The task is to find the biaxial strain in the (0001) plane at which GaN (wurtzite) has a density of 6.03 g/cm³, to within 0.01 g/cm³. Calculations with Tersoff, run in LAMMPS, are used for this. Only the settings 0, +1, +2 and +3 % can be computed.

Starting at 0 %, the calculation gives 6.11 g/cm³. So far the value is too high. It is known that stretching a crystal usually lowers its density. The search therefore moves to +1 %, with the result 6.03 g/cm³. The result lies within the tolerance of the target value, and the search stops after two runs.